# A hunt through crystals that contain arsenic for a given formation energy

We look among 11 crystals that contain arsenic for a formation energy of -0.155 eV/atom, within 0.020 eV/atom. The formation energy is computed for a single candidate at a time, using r2SCAN in GPAW.

We already know the mean atomic mass of all candidates. Here it is.

| candidate | mean atomic mass (u) |
|---|---|
| Bi3AsTe5Se (Cm) | 141.9 |
| Al2Ga5InAs8 (Cm) | 69.8 |
| BeCdGe2As4 (I-4) | 70.8 |
| AlGaIn2As4 (Cm) | 78.3 |
| TaNb3Bi2As2 (Pmm2) | 128.4 |
| CdAgAsS3 (Cc) | 65.2 |
| In2AsP (P-4m2) | 83.9 |
| CaNi2As2 (I4/mmm) | 61.5 |
| Rb2KAsCl6 (Fm-3m) | 49.8 |
| AlGaInAs3 (Imm2) | 72.7 |
| In2CdSnAs3P (Cm) | 89.6 |

For crystals that contain arsenic, earlier results point one way. When the mean atomic mass is higher, the formation energy is mostly higher too. That helps decide which candidate to try. The first candidate is AlGaInAs3. Its formation energy comes out at -0.479 eV/atom. That is too low. So the next crystal should have a higher mean atomic mass. We pick In2CdSnAs3P, with 89.6 u. It gives -0.282 eV/atom. Too low. TaNb3Bi2As2 has a higher mean atomic mass, namely 128.4 u, so it comes next. It gives -0.165 eV/atom. This is the crystal the search was looking for.